Calculations with PBEsol in GPAW 26.7.0 are carried out at several values of the pressure until the lattice parameter c of HgCdTe2 (P-4m2) lies within 0.008 Å of 6.326 Å. Only the settings 0, 1, 2, 3 and 4 GPa may be used for the runs.

The initial run is made at 1 GPa and gives 6.431 Å. The last value was too high, and pressure usually shortens the lattice parameters. Accordingly, 2 GPa is tried next and yields 6.384 Å. The straight line through the two most recent results meets the target at about 3.2 GPa. The nearest possible setting is 3 GPa, and it gives 6.343 Å. Since the last step helped but fell short, the setting is taken further, to 4 GPa, where the result is 6.304 Å. The target of 6.326 Å lies between the results for 3 GPa and 4 GPa, which are neighbouring settings, but neither falls within the tolerance. The closer of the two is 3 GPa, at 6.343 Å. A linear interpolation between them reaches the target at about 3.4 GPa.